# Which biaxial strain in the (010) plane brings the in-plane stress of Co4Ni2Ru (Cm) to a set value?

You vary the biaxial strain in the (010) plane for Co4Ni2Ru (Cm) until its in-plane stress comes to −4.0 GPa within 0.6 GPa. The calculations run in UPET 0.3.1 with PET-OMat-S. You can run the calculation only at -1.6, -0.8, +0.8 and +1.6 %.

The search begins at −1.6 %, which gives −5.8 GPa. So far the result is too low. We know that more stretching needs more tensile stress. This tells us which side to search, and the next run uses +0.8 %, which gives 2.9 GPa.

A straight line through the last two runs reaches the target at about −1.10 %. The nearest available setting is −0.8 %, which gives −2.9 GPa. The target of −4.0 GPa lies between the results for −1.6 % and −0.8 %, which are neighbours among the available settings. Neither result falls within the tolerance, so the search ends without a match. The closest is −0.8 % with −2.9 GPa, and linear interpolation puts the target at about −1.10 %.